# Tuning the band gap of SrS (rock salt) by pressure

We search for the pressure that brings the band gap of SrS (rock salt) to 2.081 eV ± 0.020 eV, using PBEsol in SIESTA 5.4.2. Runs are restricted to 0, 2, 4, 6 and 8 GPa, with no intermediate settings possible.

The first run, at 0 GPa, gives 2.366 eV. Too high a value from the first run, made at the outermost setting, leaves one side to search. Running 4 GPa next yields 2.173 eV. The last two runs, joined by a straight line, point to about 5.9 GPa. At 6 GPa, the nearest setting available, the result is 2.084 eV. This is within the tolerance, so the search ends after three runs.